### Computational search for a given band gap in crystals that contain aluminium

The band gap of 9 crystals that contain aluminium is computed candidate by candidate at the HSEsol level in VASP 6.6.1 until a value of 1.451 eV within 0.200 eV is obtained. Prior to these calculations, all structures were relaxed with PBEsol. The candidates are listed below together with their known mean atomic masses.

| candidate | mean atomic mass (u) |
|---|---|
| AlInCu2O4 (R-3m) | 41.61 |
| Al4Sb3As (P-43m) | 68.52 |
| Al3GaO6 (R3) | 24.67 |
| Al2In2As3P (Pm) | 67.42 |
| AlGaO3 (R32) | 28.94 |
| LiAl4Cu3O8 (C2) | 27.09 |
| YAlN2 (Pm) | 35.98 |
| AlGa2SbAs2 (Imm2) | 73.01 |
| AlIn2Cu3O6 (P-3m1) | 45.27 |

Earlier results for crystals that contain aluminium show that a higher mean atomic mass mostly goes with a smaller band gap, and this trend is used to guide the choice of candidates. The first candidate, LiAl4Cu3O8, yields a band gap of 2.774 eV. As the result is too high, AlInCu2O4 is calculated next, its mean atomic mass of 41.61 u being higher. It yields 2.031 eV. The value exceeds the target, so a candidate with a higher mean atomic mass is chosen. For AlIn2Cu3O6 (45.27 u), 1.837 eV is obtained. A higher mean atomic mass is sought next because the value is too high, and Al4Sb3As, with a mean atomic mass of 68.52 u, gives 1.448 eV. This crystal is therefore the one sought, and the search was ended after four runs.